## Target band gap of GeTe (R3m) and the corresponding share of Ge replaced by Pb

A band gap of 1.69 eV, within 0.04 eV, was sought for GeTe (R3m) by varying the share of Ge replaced by Pb. All runs were performed with TASK in GPAW. The crystal structures had previously been relaxed with HSE06. Results can be obtained at 0, 25, 50, 75 and 100 %, and at no other settings.

Initially, a value of 1.11 eV was obtained at 25 %. As the value was too low and the direction of change was not yet known, a second run was made at 75 %. It gave 1.51 eV.

By a linear estimate, the target is reached at about 98 %. The run at the nearest setting, 100 %, yielded 1.67 eV. This result is within the tolerance, so the search was concluded.